The aim is to find the pressure giving AlRh (CsCl type) a product of resistivity and mean free path of 16.953 ×10⁻¹⁶ Ω m², accurate to 0.005 ×10⁻¹⁶ Ω m². Each run is a PBEsol calculation in the unnamed plane-wave code. We can run calculations at 0, 1.5, 3, 4.5 and 6 GPa and at no other settings.

The search begins with a run at 4.5 GPa, giving 16.978 ×10⁻¹⁶ Ω m². That is too high, and a single run does not show which way to go, so a second run is made at 3 GPa. It gives 17.001 ×10⁻¹⁶ Ω m². A straight line through the last two runs reaches the target at about 6.1 GPa. The nearest available setting is 6 GPa, which gives 16.956 ×10⁻¹⁶ Ω m². That is close enough to the target of 16.953 ×10⁻¹⁶ Ω m², and the search stops after three runs.

All of the runs above are collected in the following table, in the order in which they were made.

| pressure (GPa) | resistivity × mean free path (×10⁻¹⁶ Ω m²) |
|---|---|
| 4.5 | 16.978 |
| 3 | 17.001 |
| 6 | 16.956 |